How we set the volume per atom of Ta2O5 (Cmmm) by changing the biaxial strain in the (001) plane

What we set out to find was the biaxial strain in the (001) plane that brought the volume per atom of Ta2O5 (Cmmm) to 14.95 Å³ within 0.06 Å³, using PBE calculations in VASP. Only the settings 0, +1.5, +3 and +4.5 % are admissible for the calculations.

Our first try was at 0 %, which came out at 14.15 Å³. At this point the value was too low. We knew that stretching a crystal usually gives it more volume, so we moved to +3 %, which gave 14.96 Å³. This was close enough to 14.95 Å³, so no further runs were needed.